We sought the biaxial strain in the (0001) plane at which the volume per atom of TaNbC2 (R-3m) reaches 11.08 Å³, within 0.03 Å³, using PBEsol calculations in VASP 6.6.1. Runs can be carried out only at 0, +1.2, +2.4 and +3.6 %, with no intermediate settings.

The first run, at +3.6 %, gives 11.48 Å³. It is known that stretching a crystal usually gives it more volume. As the value reached so far is too high, the search moves to the side this points to, where +2.4 % gives 11.32 Å³. This moves toward the target without reaching it, and the next run, further on at 0 %, yields 10.99 Å³. The linear estimate based on the last two runs is about +0.7 %, and the closest setting that can be used, +1.2 %, gives 11.15 Å³. Although the target of 11.08 Å³ falls between the results for 0 % and +1.2 %, which are neighbours among the available settings, neither lies within the tolerance. We therefore report +1.2 % as the closest setting, with 11.15 Å³. A straight line through the two results crosses the target at about +0.7 %.